For CrMoSi2 (P2_1), the volume per atom depends on biaxial strain in the (100) plane. The aim is a value of 13.137 Å³, within 0.030 Å³. The calculations are done with PBEsol in VASP. The settings at which a calculation may be performed are restricted to -1.6, -0.8, 0, +0.8 and +1.6 %.

The first result is 13.052 Å³. It comes from the run at 0 %. So far the result was too low. It is known that stretching a crystal usually gives it more volume. That pointed to +0.8 % as the next setting. The run gave 13.190 Å³. Result: no setting fits. The neighbours 0 % and +0.8 % straddle the target of 13.137 Å³. Both miss it by more than the tolerance. The closer value is 13.190 Å³, for +0.8 %. A straight line between the two results reaches the target at about +0.49 %.